Which of 13 crystals that contain scandium has an elastic constant C11 of 248.7 GPa, within 10.0 GPa? The elastic constant C11 is calculated for one candidate at a time with MACE-MPA-0 in MACE 0.3.16. For each candidate, the volume per atom from earlier calculations is as follows.

```
candidate   structure  volume per atom (Å³)
Sc2GaCo        P4/mmm                17.000
ScRh5          P6/mmm                16.635
ScAl        CsCl type                19.560
LuScAlInO6         R3                11.748
Sc4AlN5          I4/m                10.898
KScTi2O6       P4/mmm                11.574
ScTaCd2O6      P4/mmm                13.228
ScTa2AlO8         I-4                10.513
ScTi2FeO6          R3                11.101
ScRh6AsP3         P-6                14.552
Sc2AlInN4        P3m1                13.851
Ba2ScTaO6      P4/mmm                14.496
Sc2GaInS6          R3                20.949
```

Among crystals that contain scandium, a larger volume per atom has mostly gone with a lower elastic constant C11 in earlier results. The choice of candidates follows this rule.

KScTi2O6 is taken first and gives 288.0 GPa. Too high, so the search turns to a larger volume per atom, choosing ScTaCd2O6 (13.228 Å³), which gives 319.8 GPa. The result for ScTaCd2O6 moved away from the target, against the rule of thumb, so volume per atom is not the only factor. To lower the result, Sc2GaCo, with a larger volume per atom of 17.000 Å³, is calculated next: 140.2 GPa. From the last two results, a linear estimate gives a volume per atom of about 14.721 Å³. The closest candidate left is ScRh6AsP3 (14.552 Å³), which gives 282.7 GPa. To lower the result, ScRh5, with a larger volume per atom of 16.635 Å³, is calculated next: 242.9 GPa. It is thus the crystal sought, found after five runs.